# A crystal with a chosen band gap among crystals that contain oxygen

The question was which of 11 crystals that contain oxygen comes to a band gap of 5.713 eV, within 0.200 eV. I calculated the band gap one candidate at a time with G0W0@PBE in VASP 6.6.1. The crystal structures themselves had been relaxed beforehand with PBE. For every candidate the mean atomic mass was already available, as the table below shows.

| candidate | mean atomic mass (u) |
|---|---|
| RbBrO3 (R3m) | 42.7 |
| MgPbO3 (R3c) | 55.9 |
| GeSn3O8 (Cmmm) | 46.4 |
| BeO (wurtzite) | 12.5 |
| MgO (rock salt) | 20.2 |
| ZrHfTi2O8 (P1) | 41.1 |
| NaHO (P2_1/m) | 13.3 |
| BaLaGaO4 (I4mm) | 58.6 |
| Si2GeSnO8 (P1) | 31.3 |
| Sc2SiGeO7 (Cm) | 27.5 |
| LaOF (R-3m) | 58.0 |

The choice was guided by earlier results for crystals that contain oxygen, where those with a higher mean atomic mass mostly have a smaller band gap. My first choice was BaLaGaO4, and its band gap turned out to be 4.866 eV. This was too low, which called for a lower mean atomic mass. I chose MgPbO3 at 55.9 u, and the result was 1.537 eV. The result for MgPbO3 moved away from the target, against the rule of thumb, so the mean atomic mass is clearly not all that counts. I carried on with the search from there. To bring the value up, the next candidate needed a lower mean atomic mass, so I took Si2GeSnO8 (31.3 u), which gave 5.848 eV. That matches 5.713 eV, so this crystal is the one the search was after.